In6WO12 (R-3): finding the strain along [11-20] under uniaxial stress that gives a chosen volume per atom

For In6WO12 (R-3), the volume per atom depends on the strain along [11-20] under uniaxial stress. Runs with CHGNet 0.3.0 in the chgnet package are used to find where it equals 12.790 Å³, within 0.004 Å³. Calculations can be run only at the settings -1, 0, +1 and +2 %.

At +2 %, the calculation yields 12.877 Å³. The value so far is too high. It is known that stretching a crystal usually gives it more volume. The next setting is therefore +1 %, on the side this points to. It gives 12.846 Å³. By a linear estimate, the target lies at about −0.8 %. The closest setting we can use is −1 %, which gives 12.788 Å³. The result falls within the tolerance around the target. The search is complete after three runs.

The runs discussed so far are summarised in the table below, in the sequence in which they were performed.

| strain (%) | volume per atom (Å³) |
|---|---|
| 2 | 12.877 |
| 1 | 12.846 |
| −1 | 12.788 |